Volume per atom of Co6WMo (P-6m2) as a function of strain along [0001] under uniaxial stress

We want the strain along [0001] under uniaxial stress at which Co6WMo (P-6m2) has a volume per atom of 11.540 Å³, give or take 0.010 Å³. I used PET-OMat-S in UPET 0.3.1 to find it. I can only run it at -2, -1, 0, +1 and +2 %.

Starting at 0 %, I got 11.478 Å³. The current value is too low. The relevant fact here is that stretching a crystal usually gives it more volume. Following it, the next setting is +2 %. That run gives 11.611 Å³. Drawing a straight line through the last two points puts the target near +0.9 %. The nearest setting I can use is +1 %. It gives 11.543 Å³. This is close enough to 11.540 Å³. The search ends after three runs.